Sifting through crystals that contain sulfur in pursuit of a given minimum direct gap

Here the search runs over 15 crystals that contain sulfur: the aim is a minimum direct gap of 3.072 eV, within 0.100 eV, and each candidate is calculated on its own with PBEsol in the unnamed code.

What we do know beforehand is the mean atomic mass of every candidate, as follows.

| candidate | structure | mean atomic mass (u) |
|---|---|---|
| CdS | P6_3mc | 72.23 |
| ScAgS2 | P3m1 | 54.24 |
| Mg2Zn4Te3S3 | Cm | 65.76 |
| LiCSN | R3m | 16.25 |
| SnSO4 | Pnma | 35.79 |
| Li2S | Pn-3m | 15.31 |
| Ga2TeS2 | I4_1md | 66.23 |
| CuAg2PS4 | I-4 | 54.81 |
| Pb4Se3S | P-6m2 | 137.22 |
| Zn2CdTe2S | Cm | 88.40 |
| Be2AlCuS4 | I-42m | 29.60 |
| Ga2Cu2Te3S | C2 | 85.17 |
| Ag6MoGeS8 | Pm | 67.02 |
| Cd5TeSe2S2 | I-4m2 | 91.17 |
| YCuS2 | Pnma | 54.14 |

Earlier results for crystals that contain sulfur show that those with a higher mean atomic mass mostly have a smaller minimum direct gap, which helps to guide the choice. The search opens with YCuS2, and the result is 1.018 eV. That is too low, so the next candidate should have a lower mean atomic mass: Li2S, with 15.31 u. It gives 3.058 eV. That settles it: this is the crystal that meets the target of 3.072 eV.